Protocol: setting the mean nearest-neighbour distance of TaPtSeS3 (single layer) through the biaxial strain in its plane

We look for the biaxial strain in its plane that brings the mean nearest-neighbour distance of TaPtSeS3 (single layer) to 2.421 Å within 0.001 Å, calculating with PBEsol in GPAW. Within this protocol, a run can be made at each of -2, -1, 0, +1 and +2 %, and at no setting outside this list.

We begin at 0 %, which yields 2.417 Å. The value so far is too low. Since stretching a crystal usually moves its atoms apart, the next run moves to +2 %, which gives 2.424 Å.

Assuming a straight-line dependence through the last two runs, the target would be met at about +1.1 %. At +1 %, the nearest available setting, the result is 2.421 Å. The result lies close enough to the target of 2.421 Å, and the search stops after three runs.